Band gap of AlGa2InS6 (R3) as a function of biaxial strain in the (0001) plane: locating a target value

The question addressed here is which biaxial strain in the (0001) plane gives AlGa2InS6 (R3) a band gap of 0.82 eV, to within 0.01 eV. Runs are carried out with PBEsol in SIESTA. Only the settings -1.2, 0, +1.2 and +2.4 % are available for these runs.

At -1.2 %, the starting point, the result is 0.97 eV.

The first run was made at one end of the range of settings, and its value came out too high. Only settings on one side of it therefore remain, so +1.2 % was run next, giving 0.82 eV.

This is within tolerance of the target, so the search ends here.